The question here is which biaxial strain in the (0001) plane gives In2CS (R3m) a mean nearest-neighbour distance of 2.283 Å, within 0.002 Å. We calculate the mean nearest-neighbour distance with PET-OMat-S, using UPET 0.3.1. For this question, the available settings are -2, -1, 0, +1 and +2 %, and we cannot compute any values in between.

We begin with a run at -1 %, which gives 2.291 Å. The current value is too high, and stretching a crystal usually moves its atoms apart. The next setting is therefore -2 %. It returns 2.283 Å. The search stops here, with two runs in total, because this value matches 2.283 Å closely enough.